# Adjustment of strain along [0001] under uniaxial stress to obtain a given minimum optical phonon frequency in HfB2 (P6/mmm)

The search described here concerns the strain along [0001] under uniaxial stress at which the minimum optical phonon frequency of HfB2 (P6/mmm) attains 446.7 cm⁻¹, allowing a deviation of 2.0 cm⁻¹. It relies on calculations with PBE, run in CP2K. The set of permitted settings comprises -3, -1.5, 0, +1.5 and +3 % and nothing beyond these.

The search begins at 0 %, where the result is 436.9 cm⁻¹.
The result lies below the target. Since one run alone does not show which way to go, a further calculation follows at +3 %. It yields 416.1 cm⁻¹.
The last two runs, joined by a straight line, indicate the target at roughly −1.4 %. The closest setting that can be used is −1.5 %, where the result is 447.1 cm⁻¹.
The target is thereby reached within the tolerance, and the search closes after three runs.